Biaxial strain in the (100) plane and the maximum atomic spin moment of MnFeGe4 (I422)

The aim was to find the biaxial strain in the (100) plane at which the maximum atomic spin moment of MnFeGe4 (I422) reached 1.362 μB, within 0.005 μB. Each run was a PBEsol calculation in GPAW. The settings open to the runs were limited to -2, -1, 0, +1 and +2 %.

At 0 %, the first result was 1.346 μB. The value fell short of the target, and one run alone gave no direction. A run at -1 % followed and gave 1.321 μB. The straight line through the two latest points met the target at about +0.6 %. At +1 %, the nearest available setting, the result was 1.371 μB. Since 0 % and +1 % are neighbouring settings and their results enclosed 1.362 μB, no further runs were possible. Neither was within the tolerance. The closest value, 1.371 μB, came from +1 %, and a straight line between the two results reached the target at about +0.6 %.